This search looks for the thickness of a film with (110) faces that brings the mean nearest-neighbour distance of CaB6 (Pm-3m) to 1.857 Å, to within 0.001 Å, using r2SCAN in VASP 6.6.1. Because runs can only be performed at 5.8, 8.8, 11.7 and 14.6 Å, the question comes down to choosing among these settings.

At 8.8 Å, the opening run comes out at 1.852 Å.

The result lies below the target. To find out which way to go, a second run is made at 14.6 Å, and it gives 1.857 Å. That is within the tolerance, so the search ends there, after two runs.